# Tuning the volume per atom of HfO2 (P4_2/nmc) by biaxial strain in the (100) plane

To find the biaxial strain in the (100) plane at which HfO2 (P4_2/nmc) had a volume per atom of 10.513 Å³, within 0.030 Å³, a series of SCAN+rVV10 calculations was run in VASP. Only the settings -2.4, -1.2, 0, +1.2 and +2.4 % were available for the runs.

The first run, at 0 %, gave 10.815 Å³.
Because stretching a crystal usually gives it more volume, and the value obtained so far was too high, the appropriate next setting was -1.2 %. It gave 10.666 Å³.
A straight line through the last two runs reached the target at about -2.4 %. The nearest available setting was -2.4 %, which gave 10.514 Å³.
The result lay within the tolerance of the target, so the search for 10.513 Å³ was complete after three runs.